**Exercise: tuning the band gap of AlGa5Se6 (single layer) through the biaxial strain in its plane**

Problem: at which biaxial strain in its plane does the band gap of AlGa5Se6 (single layer) reach 2.2 eV, within 0.1 eV? We answer this with calculations using PBEsol in VASP. All crystal structures had been optimized with PBE before the calculations. Only the settings -1.5, -0.75, 0, +0.75 and +1.5 % are available for the calculations.

At 0 %, the calculation gives 1.9 eV. The result is below the target. To learn which way the value moves, we run at +1.5 %. This gives 1.5 eV. The direction was wrong. We switch to the other side and try -1.5 %. This gives 2.2 eV. The result agrees with the target 2.2 eV within the tolerance. We stop after three runs.